Using PBE in FLEUR MaX-R8.1, the net spin moment per atom is calculated for candidates from a set of 10 crystals of four elements, one after another, until one reaches 0.63 μB within 0.03 μB. The atomic positions and cell shapes were optimized in advance with another method, PBEsol. For each candidate, the density of states near the Fermi level has already been calculated. These values are given in the table that follows.

```
candidate,DOS within 0.2 eV of the Fermi level (states/eV per atom)
MnAl2RePb2 (P-4m2),0.4
FeCo3Ni3Pt (P-4m2),1.0
FeCoNi3Pd3 (P-4m2),1.2
Sr2ZrRuO6 (I4/m),0.3
MnInNiPd (F-43m),0.6
AlFe3Ni3Sb (Amm2),0.8
Fe2Co2Ni3Pd (Pmm2),0.7
Mn2GaNiN (P4/mmm),0.6
Al3FeCo2Ni2 (I4mm),0.5
MnFeCo2Ni4 (C2/m),1.0
```

Earlier results for crystals of four elements indicate that the density of states near the Fermi level and the net spin moment per atom mostly rise together. Candidates with a higher density of states near the Fermi level are therefore expected to have a larger net spin moment per atom. The first calculation is made for Fe2Co2Ni3Pd and yields 1.39 μB. The result lies above the target, so the search turns to Sr2ZrRuO6, whose density of states near the Fermi level of 0.3 states/eV per atom is lower. Its calculated value is 0.20 μB. The last two results, joined by a straight line, indicate a density of states near the Fermi level of about 0.4 states/eV per atom. The next candidate is therefore MnAl2RePb2, whose density of states near the Fermi level of 0.4 states/eV per atom is closest, and the calculation gives 0.46 μB. Drawing a straight line through the two most recent results points to a density of states near the Fermi level near 0.5 states/eV per atom. Among the crystals left, Al3FeCo2Ni2, at 0.5 states/eV per atom, is nearest, and its result is 0.62 μB. Since this result is within the tolerance of the target value, the search among the candidates is complete.